Search over pressure for a prescribed mean nearest-neighbour distance of La2NiSiO6 (P4/mmm)

At which pressure does La2NiSiO6 (P4/mmm) attain a mean nearest-neighbour distance of 1.9837 Å, within a tolerance of 0.0010 Å? Calculations with MACE-MPA-0 in MACE are used to answer this. Calculations are available only at the following settings: 0, 3, 6 and 9 GPa.

Starting at 0 GPa, the value obtained is 2.0010 Å. At this stage the result is too high. It is known that pressure usually brings the atoms closer together. The search therefore moves to 6 GPa, where the calculated value is 1.9838 Å. The result matches the target within the tolerance, and the workflow stops after two runs.